Finding the pressure at which CoCu (Cmmm) reaches a target density

At which pressure does the density of CoCu (Cmmm) reach 9.70 g/cm³, within 0.04 g/cm³? Calculations with PBEsol in VASP answer this. Runs can only be done at 0, 5, 10 and 20 GPa. Nothing in between is available.

We start at 0 GPa and obtain 9.27 g/cm³. We know that pressure raises the density. With the value so far too low, the next setting to try is 5 GPa. It gives 9.50 g/cm³.

From a linear estimate through the last two points, the target lies near 9.3 GPa. The closest available setting, 10 GPa, yields 9.72 g/cm³. This meets the tolerance, which ends the search after three runs.